This search addresses the pressure at which TiN (rock salt) attains a volume per atom of 9.52 Å³ (tolerance 0.02 Å³), using VASP 6.6.1 at the revPBE level. No settings other than 0, 3, 6 and 12 GPa were available for the calculations.

The first run, at 0 GPa, gives 9.72 Å³. The current value was too high. Given that pressure lowers the volume per atom, a run at 6 GPa was carried out, and 9.51 Å³ was found. The result falls within the tolerance, and the search was terminated at this point. The setting corresponding to exactly 9.52 Å³ is estimated by interpolation at roughly 5.71 GPa.